This memo describes a search for the number of layers at which ZrSnS4 (P2/m) has a minimum direct gap of 2.103 eV, within 0.007 eV. Each run is a calculation with B3LYP in the unnamed code. The crystal structures had been relaxed with r2SCAN+rVV10 before these calculations were run. Only the settings 1, 2, 3 and 5 layers can be used for the calculations.

The search begins at 3 layers. The result is 2.066 eV. The value is below the target. With only one run it is not yet clear which direction raises it, so the next run is at 5 layers, which gives 1.970 eV. The direction was wrong. A run on the other side, at 2 layers, gives 2.082 eV. The last step went the right way but not far enough, so the next run is at 1 layer, further on. It gives 2.103 eV. This is within the tolerance, so the search ends here after four runs.

A complete record of the runs, kept in the order in which they were made, is given below.

| layers | minimum direct gap (eV) |
|---|---|
| 3 | 2.066 |
| 5 | 1.970 |
| 2 | 2.082 |
| 1 | 2.103 |